**Search for a given bulk modulus among crystals of two elements**

For 10 crystals of two elements, the bulk modulus is calculated successively with WC in SIESTA 5.4.2 until one is found with a value of 49 GPa, within 8 GPa.

The volumes per atom of the candidates are known from previous calculations and are given below.

```
candidate  structure  volume per atom (Å³)
InBi       NiAs type                  30.5
Al3In           Cmmm                  18.8
SiC        rock salt                   8.4
CsBr       CsCl type                  37.6
BaO        NiAs type                  20.0
FeSi       CsCl type                  10.3
NbN        rock salt                  10.6
AlSb            Pa-3                  26.9
ZnO        rock salt                   9.7
Al3Sn           Cmmm                  19.4
```

The choice of candidates rests on earlier findings for crystals of two elements, according to which their volumes per atom and bulk moduli mostly vary in opposite directions.

Starting with NbN, the calculated bulk modulus amounts to 326 GPa.

Since the value exceeds the target, the search turns to a crystal with a larger volume per atom, namely InBi (30.5 Å³). The result is 48 GPa.

With this value the search is complete, as this crystal meets the requirement.